### Finding the strain along [111] under uniaxial stress that gives SrTi2PbO6 (Fm-3m) a wanted density

The question here concerns SrTi2PbO6 (Fm-3m): what strain along [111] under uniaxial stress brings its density to 6.729 g/cm³, give or take 0.005 g/cm³? Calculations with PET-OMAD-S, carried out in UPET, provide the answer. Runs can be made at -1.5, -0.75, 0, +0.75 and +1.5 %, but not at values in between or beyond these.

Starting at 0 %, we obtain 6.782 g/cm³. The result up to this point is too high. It is known that stretching a crystal usually lowers its density, so the setting has to be shifted accordingly, and with +1.5 % the calculation gives 6.732 g/cm³. The result is close enough to the target value of 6.729 g/cm³ to fall within the tolerance, and the search is complete after two runs.